At which biaxial strain in the (111) plane does the volume per atom of Ti3AlN (Pm-3m) come to 13.67 Å³, within 0.04 Å³? Calculations with PBEsol in VASP answer the question. A run is possible at -3, -1.5, 0, +1.5 and +3 %, and at no setting in between or beyond.

A first run at +3 % returns 14.07 Å³. The current value is too high, and stretching a crystal usually gives it more volume. The search therefore continues with 0 %, where it finds 13.66 Å³. With this result inside the tolerance, the search is complete. By interpolation, the value would be exactly 13.67 Å³ at about +0.07 %.